The strain normal to the plane of AlInAg2Te4 (I-4) was to be brought to -1.543 %, within 0.200 %, by choosing the biaxial strain in the (001) plane. Each run used r2SCAN in VASP 6.6.1. Runs were possible only at -1.6, -0.8, +0.8 and +1.6 %.

A first calculation at +1.6 % returned -2.212 %. The value so far was too low. Since a crystal that is stretched in a plane usually gets thinner across it, the next run used -0.8 %, which gave 1.086 %. A straight line through the two latest runs gave about +1.11 % for the target, so the next run was at +0.8 %, the closest available. It gave -1.098 %. Between +0.8 % and +1.6 %, adjacent among the available settings, the result passed through -1.543 %. Neither run was within the tolerance, however. The best was +0.8 % (-1.098 %). Linear interpolation placed the target at roughly +1.12 %.